Which of 10 crystals of space group Pmm2 that contain ruthenium has a Fermi velocity of 3.69 ×10⁵ m/s, within 0.02 ×10⁵ m/s? I calculate the Fermi velocity with LDA in VASP, one candidate at a time.

For all candidates, the mean atomic mass is known in advance:

| candidate | mean atomic mass (u) |
|---|---|
| Zn2PdRu | 84.56 |
| Ru2SbS | 88.99 |
| Ru2AsSe | 89.01 |
| Ru2PS | 66.29 |
| Ru2AsTe | 101.17 |
| Ru2AsO | 73.27 |
| RuWN2 | 78.23 |
| Ru2AsS | 77.28 |
| PtRu3 | 124.57 |
| Ru2SN | 62.05 |

Among crystals of space group Pmm2 that contain ruthenium, those with a higher mean atomic mass have mostly shown a higher Fermi velocity in earlier results. I relied on this when selecting candidates.

1. Ru2SbS comes first, and its Fermi velocity is 3.62 ×10⁵ m/s.
2. The result is too low. I move to a higher mean atomic mass and try Ru2AsTe (101.17 u), which gives 3.68 ×10⁵ m/s.

It matches the target of 3.69 ×10⁵ m/s, so the search ends with this crystal.